The task is to find, among 11 films that contain oxygen, a crystal whose ionisation energy is 7.38 eV within 0.10 eV. The calculations use PBEsol in VASP 6.6.1. They are done one candidate at a time.

The band gap of every candidate is known from earlier calculations. Here they are.

| candidate | crystal structure | film | band gap (eV) |
|---|---|---|---|
| ZrO2(010) | Pnma | 6.0 Å | 4.844 |
| Cs2O(11-20) | R-3m | 8.3 Å | 0.830 |
| Bi2SO2(100) | Pnnm | 7.6 Å | 1.637 |
| BaSrHf2O6(100) | I-42m | 8.7 Å | 3.558 |
| CaV2O6(110) | C2/m | 3.4 Å | 2.654 |
| CdSe2O5(001) | C2/c | 10.4 Å | 3.150 |
| ZnO(110) | zinc blende | 8.1 Å | 1.205 |
| MgZn2CdO4(11-20) | P3m1 | 8.3 Å | 1.129 |
| SrHfO3(001) | Pnma | 11.5 Å | 3.794 |
| ScTaO4(001) | P2/c | 5.1 Å | 2.907 |
| Mg2ZnGeO4(110) | – | 8 Å, Ge at the surface | 1.958 |

Earlier results for films that contain oxygen show a trend. Those with a larger band gap mostly have a higher ionisation energy. We use this to guide the choice. First candidate: Mg2ZnGeO4(110), with an ionisation energy of 4.39 eV. Too low. The next choice is ZrO2(010), whose band gap is larger, at 4.844 eV. Its result is 7.41 eV. This is the crystal we were looking for. Its result matches the target, 7.38 eV.